There are 13 candidates, all crystals of four elements. The goal is a Debye temperature of 537 K, with a tolerance of 20 K. Calculations use PET-OMat-S in UPET, one crystal at a time. Known values of the mean nearest-neighbour distance, from earlier calculations, are as follows:

| candidate | structure | mean nearest-neighbour distance (Å) |
|---|---|---|
| Ti4AlCoN2 | P-6m2 | 2.24 |
| HfNbAlN3 | P3m1 | 2.13 |
| HfTa2VO8 | C222 | 2.01 |
| Ti6FeTeS | P-6 | 2.51 |
| NbWSi3Ge | P4mm | 2.65 |
| Mg8Te3Se4S | P3m1 | 2.62 |
| Mg2Cd2TeSe3 | C2 | 2.65 |
| Al2FeBiO6 | R3 | 1.96 |
| BaCaMg4Bi4 | P2/m | 3.05 |
| AlGa4P4N | R3m | 2.25 |
| MnFe2NiB2 | Fmm2 | 2.15 |
| Ti2Al6CuPt3 | Cmmm | 2.71 |
| PtSn3Se4S4 | C2/m | 2.54 |

For crystals of four elements, mean nearest-neighbour distance and Debye temperature tend to move in opposite directions. Earlier results show a larger mean nearest-neighbour distance mostly paired with a lower Debye temperature. This steers the choice.

1. Mg2Cd2TeSe3 is calculated first. It gives 199 K.
2. Too low. Al2FeBiO6, with a smaller mean nearest-neighbour distance of 1.96 Å, comes next. It yields 551 K.

This crystal fits the requirement. No further candidates are needed.